SevenNet-0+D3(BJ) calculations in SevenNet locate the pressure that gives ScInN2 (I4_1/amd) a mean nearest-neighbour distance of 2.25 Å, within 0.01 Å. The available runs cover 0, 5, 10 and 15 GPa and no settings in between.

We start at 10 GPa and obtain 2.21 Å. The current result is too low, and pressure usually brings the atoms closer together. The search therefore tries 5 GPa next and obtains 2.23 Å. A linear estimate from the last two results points to roughly 0.0 GPa, so the next run goes to 0 GPa, the closest available setting, and returns 2.25 Å. That meets the target of 2.25 Å within the tolerance, and the search stops.